Among 9 crystals of space group P3m1, one with a minimum optical phonon frequency of 49.6 cm⁻¹ (tolerance 0.9 cm⁻¹) is sought. Candidates are calculated one after the other with r2SCAN in the unnamed plane-wave code. Previous calculations have established the mean nearest-neighbour distance of each candidate. These values are collected here.

| candidate | mean nearest-neighbour distance (Å) |
|---|---|
| Al4SbAs2P | 2.4586 |
| AlGaIn4P6 | 2.4587 |
| Mg8Se3S5 | 2.4756 |
| NbSi4C5 | 1.9112 |
| NbSi3C4 | 1.9172 |
| Mg2Cd2TeSe3 | 2.6272 |
| In6SbP5 | 2.5814 |
| AlIn5Sb3As3 | 2.6696 |
| Cu2AuSn | 2.5950 |

For crystals of space group P3m1, previous results indicate that the minimum optical phonon frequency is mostly lower where the mean nearest-neighbour distance is larger. This trend is used to choose candidates.

The search begins with AlIn5Sb3As3. Its calculated minimum optical phonon frequency is 25.3 cm⁻¹. The result lies below the target. We therefore move to a smaller mean nearest-neighbour distance and calculate Al4SbAs2P (2.4586 Å), which yields 51.0 cm⁻¹. Following a straight line through the last two results, the target should lie near a mean nearest-neighbour distance of 2.4701 Å. The closest remaining candidate, Mg8Se3S5 at 2.4756 Å, gives 29.3 cm⁻¹. To bring the value up, we go to a smaller mean nearest-neighbour distance. The candidate AlGaIn4P6, at 2.4587 Å, gives 38.1 cm⁻¹. The search ends here without a match. Based on the results so far and the rule that guided the search, the wanted crystal should have a mean nearest-neighbour distance between 2.4586 Å and 2.4587 Å, but none of the untried candidates falls in that range. The closest result came from Al4SbAs2P, at 51.0 cm⁻¹.